We seek the biaxial strain in the (001) plane at which Ba2RuPbO6 (P4/mmm) has a density of 7.71 g/cm³, to within 0.03 g/cm³, and we use SevenNet-l3i5 in SevenNet to find it. The calculations cover only the settings -2.4, -1.2, 0, +1.2 and +2.4 %.

We start the search at +2.4 %, which gives 7.21 g/cm³.

The value so far is too low. Since stretching a crystal usually lowers its density, the next run moves to 0 %, which gives 7.47 g/cm³.

From a linear estimate through the last two points, the target lies at about -2.2 %. At -2.4 %, the closest available setting, the calculation gives 7.72 g/cm³.

The result is close enough to the target of 7.71 g/cm³, so no further run is needed.